Biaxial strain in the (100) plane as a control on the mean nearest-neighbour distance of ZnGeSn2O4 (Cm)

This search targets a mean nearest-neighbour distance of 2.046 Å, within 0.001 Å, for ZnGeSn2O4 (Cm). The variable is the biaxial strain in the (100) plane, and PBE calculations in Quantum ESPRESSO 7.5 supply each value. Runs are available at -2.4, -1.2, 0, +1.2 and +2.4 % and at no other settings.

A first run at +2.4 % returns 2.062 Å.

The current result is too high, and stretching a crystal usually moves its atoms apart. The next run therefore uses +1.2 % and yields 2.059 Å.

The direction is right, but the step falls short. At 0 %, further along, we obtain 2.055 Å.

A linear estimate places the target at about -2.7 %. Taking the nearest available setting, -2.4 %, we obtain 2.047 Å.

The value now falls within the tolerance, which ends the search after four runs.